Search over pressure for a chosen density of Si6Sn5 (C2/c)

Question: at which pressure does the density of Si6Sn5 (C2/c) reach 6.0 g/cm³, within 0.1 g/cm³? I answer it with PBEsol calculations in VASP. My calculations are restricted to 0, 2, 4, 6 and 8 GPa, so the answer has to come from those runs.

Starting point: 0 GPa, giving 5.4 g/cm³. Pressure raises the density. With the current value too low, that points me to 4 GPa, and the run there gives 5.7 g/cm³. Drawing a straight line through the last two results, I expect the target near 8.0 GPa. I run the closest setting, 8 GPa, and get 6.0 g/cm³. This is close enough to 6.0 g/cm³, and the search ends.

I list the runs above again in the table, in the order in which they were made.

| pressure (GPa) | density (g/cm³) |
|---|---|
| 0 | 5.4 |
| 4 | 5.7 |
| 8 | 6.0 |